Searching among crystals of space group I4/mmm for a prescribed maximum zone-centre phonon frequency without LO shift

Among 8 crystals of space group I4/mmm, we look for one whose maximum zone-centre phonon frequency without LO shift comes to 149.90 cm⁻¹ within 9.00 cm⁻¹, calculating the maximum zone-centre phonon frequency without LO shift with PET-MAD-S 1.6 in UPET 0.3.1 for one candidate after another.

For guidance we have the mean atomic mass of each candidate, which is known in advance and given in the following table.

```
candidate,mean atomic mass (u)
NbRu2,98.35
YNi2Si2,52.49
Ta2W3CN4,98.15
SnPb4Se5,134.24
TaAs2,110.26
MoGe2,80.40
Sn4PbSe5,107.69
GaCu2,65.61
```

Earlier results for crystals of space group I4/mmm show that those with a higher mean atomic mass mostly have a lower maximum zone-centre phonon frequency without LO shift. This guides the choice among the candidates. Taking NbRu2 as the first candidate, we obtain a maximum zone-centre phonon frequency without LO shift of 230.55 cm⁻¹. This is too high, so a crystal with a higher mean atomic mass comes next: Sn4PbSe5, whose mean atomic mass is 107.69 u. It gives 149.09 cm⁻¹. This meets the target 149.90 cm⁻¹ within the tolerance, and the search among the crystals concludes after two runs.